For InP (zinc blende), the shear strain ε_xy is sought that gives an energy above the undeformed crystal of 4.3 meV/atom, with a tolerance of 0.3 meV/atom. All runs use LDA in the unnamed code. Calculations can be carried out at the following settings only: +0.57, +0.86, +1.14, +1.43, +1.71 and +2 %.

Starting at +2 %, the calculation yields 5.6 meV/atom.

The current result is too high. It is known that the energy rises as the crystal is deformed further, so the search moves to +1.14 %, where the value is 1.8 meV/atom.

The target therefore lies between the results at +1.14 % and +2 %, so the next run is at +1.71 %, between the two. It gives 4.1 meV/atom.

The value is within the tolerance, which ends the search after three runs.